Looking through crystals that contain tellurium for a given longitudinal speed of sound

The question is which of 10 crystals that contain tellurium has a longitudinal speed of sound of 2.127 km/s, within 0.070 km/s. I calculated the longitudinal speed of sound for one candidate at a time, with PBE in VASP. The mean atomic mass is already known for each candidate. Here it is:

| candidate | structure | mean atomic mass (u) |
|---|---|---|
| Cd3TeS2 | I-4m2 | 88 |
| BeTe | zinc blende | 68 |
| CdTe | wurtzite | 120 |
| HfSnTe2Se2 | C2 | 118 |
| Si2Te3S | C2 | 79 |
| NiCuTe2 | P-3m1 | 94 |
| ZnCd3Te2Se2 | P3m1 | 102 |
| Cd4TeSeS2 | Pm | 90 |
| BaZn2TeC | P3m1 | 82 |
| CsKTe3 | Cmc2_1 | 111 |

Earlier results tell us something about crystals that contain tellurium. When the mean atomic mass is higher, the longitudinal speed of sound is mostly lower. I relied on that.

1. I started with BaZn2TeC, which gives 3.517 km/s.
2. The result is above the target. I moved to a crystal with a higher mean atomic mass, CsKTe3 with 111 u. It comes out at 2.129 km/s.

That settles it, after two runs in total.